### Screening of crystals that contain bromine for a specified band gap

Which of 9 crystals that contain bromine comes to a band gap of 4.29 eV, within 0.20 eV, was determined through successive HSE06@PBE calculations in GPAW 26.7.0, one candidate per run. The underlying structures are those obtained from an earlier relaxation with PBE+D3(BJ).

For all candidates, the mean atomic mass is known beforehand, as shown below.

```json
[
  {"candidate": "Ca2BrCl3 (P3m1)", "mean atomic mass (u)": 44.4},
  {"candidate": "Sn2I3Br (P3m1)", "mean atomic mass (u)": 116.3},
  {"candidate": "MgZnBr4 (P2/m)", "mean atomic mass (u)": 68.2},
  {"candidate": "Zn3CdBr2Cl6 (P3m1)", "mean atomic mass (u)": 56.8},
  {"candidate": "CdHgBr4 (P-4m2)", "mean atomic mass (u)": 105.4},
  {"candidate": "ZnSnBr6 (R3)", "mean atomic mass (u)": 82.9},
  {"candidate": "LiAgAu2Br8 (P-1)", "mean atomic mass (u)": 95.7},
  {"candidate": "HfBrN (Pmmn)", "mean atomic mass (u)": 90.8},
  {"candidate": "Mg2BrCl3 (P-1)", "mean atomic mass (u)": 39.1}
]
```

The choice was guided by earlier results for crystals that contain bromine, in which a higher mean atomic mass usually accompanied a smaller band gap. Starting with HfBrN, the calculation gives a band gap of 3.33 eV. The value being too low, the search turns to ZnSnBr6, which has a lower mean atomic mass (82.9 u). Its calculated value is 2.89 eV. For ZnSnBr6, the value went in the opposite direction to that expected, so the mean atomic mass alone does not determine the outcome. As the value is below the target, Zn3CdBr2Cl6 is chosen next for its lower mean atomic mass of 56.8 u, and it gives 4.30 eV. This crystal is therefore the one that was sought, and the search ended there.